# Setting the uniaxial stress of Au3PdSn4 (P2/m) by varying the strain along [100] under uniaxial stress

At which strain along [100] under uniaxial stress does the uniaxial stress of Au3PdSn4 (P2/m) reach 1.81 GPa, within 0.20 GPa? Calculations with PBE in VASP 6.6.1 answer this. Runs can only be done at -2, -1, +1 and +2 %. Nothing in between is available.

At -2 %, the first calculation yields -2.14 GPa. The value so far is too low. Since more stretching needs more tensile stress, the next run moves to -1 %, which gives -1.03 GPa. From a linear estimate through the last two points, the target lies near +1.6 %. The closest available setting, +2 %, yields 1.75 GPa. This lies within the tolerance, and the search ends.